The aim is to identify, among 9 crystals that contain carbon, a crystal with a density of states near the Fermi level within 0.01 states/eV per atom of 0.10 states/eV per atom. The density of states near the Fermi level is obtained with revPBE in ABINIT 10.8.3 for a single candidate at a time. Structural relaxation preceded these calculations and was carried out with r2SCAN.

As a guide, the table below gives the mean atomic mass, which is known for every candidate:

| candidate | mean atomic mass (u) |
|---|---|
| WSiC2 (P6_3mc) | 59.0 |
| TiMoCN (R3m) | 42.5 |
| SiC (NiAs type) | 20.0 |
| Si2Ge2SnC (Cm) | 55.4 |
| SiC (rock salt) | 20.0 |
| Si4GeC3 (P-4m2) | 27.6 |
| TiWCN (R3m) | 64.4 |
| GePb4C3 (P-4m2) | 117.2 |
| Hf3Ta3C4 (P3m1) | 112.6 |

Earlier results for crystals that contain carbon show that those with a higher mean atomic mass mostly have a higher density of states near the Fermi level. This guides the choice of candidates.

Starting with Hf3Ta3C4, one obtains a density of states near the Fermi level of 0.47 states/eV per atom.

A lower mean atomic mass is called for, as the last value was too high. For SiC (NiAs type), with a mean atomic mass of 20.0 u, the calculation gives 0.10 states/eV per atom.

Since this result is within the tolerance, the crystal in question is the one looked for.